A wanted ionisation energy among films that contain phosphorus: search notes

Target: an ionisation energy of 2.8 eV (tolerance 0.1 eV) among 11 films that contain phosphorus. I run PBEsol in GPAW on one candidate after another. From earlier calculations I already have the mean nearest-neighbour distance of each candidate:

| candidate | crystal structure | film | mean nearest-neighbour distance (Å) |
|---|---|---|---|
| InP(110) | zinc blende | 4.2 Å | 2.48 |
| Al2PN(11-20) | P3m1 | 3.5 Å | 1.92 |
| BaP2C(10-10) | R-3m | 4.5 Å | 2.01 |
| K4HgP2(11-20) | R-3m | 14.0 Å | 2.84 |
| MgZnPI(11-20) | P3m1 | 4.3 Å | 2.37 |
| Al2B3P5(010) | Cm | 6.8 Å | 2.02 |
| Cd4BiPCl2(11-20) | – | 9 Å, Bi at the surface | 2.55 |
| AlPO4(100) | I-4 | 10.1 Å | 1.58 |
| Al5As4P(100) | Imm2 | 8.0 Å | 2.40 |
| In3Sb2P(010) | Imm2 | 20.1 Å | 2.64 |
| BaZn2P2(101) | I4/mmm | 3.8 Å | 2.48 |

My choice follows earlier results for films that contain phosphorus, in which a larger mean nearest-neighbour distance mostly came with a lower ionisation energy.

1. The first crystal I calculate is BaZn2P2(101), with an ionisation energy of 4.1 eV.
2. Since the value is too high, I pick K4HgP2(11-20), whose mean nearest-neighbour distance is larger at 2.84 Å. Result: 2.8 eV.

That is the one. I stop here.